The volume per atom of SrSe (rock salt) should come to 27.5 Å³, within 0.3 Å³. I search over the pressure, with SCAN in VASP 6.6.1. Runs are possible at 0, 2, 4 and 8 GPa only.

I start at 0 GPa. It gives 30.8 Å³. Current result: too high. Because pressure lowers the volume per atom, the next setting is 4 GPa. It gives 28.5 Å³. The last step went the right way, only not far enough. At 8 GPa the result is 26.9 Å³. No setting meets the tolerance. The target lies between the results of 4 GPa and 8 GPa, but neither is close enough. The closer one is 8 GPa, with 26.9 Å³. A straight line between the two results reaches 27.5 Å³ at about 6.5 GPa.